Which biaxial strain in the (0001) plane gives TiSe2 (CdI2 type) the wanted maximum zone-centre phonon frequency without LO shift

Aim: find the biaxial strain in the (0001) plane at which TiSe2 (CdI2 type) has a maximum zone-centre phonon frequency without LO shift of 322.5 cm⁻¹, within 0.7 cm⁻¹. Calculations with LDA in CP2K 2026.2. Available settings for the runs: -3.6, -2.4, -1.2 and 0 %. No other values can be run.

Initial setting 0 %. Result: 315.6 cm⁻¹.

The starting setting was the end of the available range, and its value was too low. The search can move in one direction only. Next: -1.2 %, giving 322.1 cm⁻¹. That meets the target 322.5 cm⁻¹ within tolerance. Search stopped after two runs.